## Biaxial strain in the (0001) plane required for a given in-plane stress in SiC (P6_3mc)

At which biaxial strain in the (0001) plane does the in-plane stress of SiC (P6_3mc) reach 15.4 GPa, within 2.0 GPa? This is determined by calculations with PET-OMAD-S+D3(BJ) in UPET. The available settings are limited to -3, -1.5, +1.5 and +3 %.

Starting at +1.5 %, a value of 8.4 GPa is found.

Result so far: too low. It is known that more stretching needs more tensile stress. Accordingly, +3 % was run next and gave 15.7 GPa.

This is within the tolerance, and the search ends.

The interpolated setting for 15.4 GPa is about +2.94 %.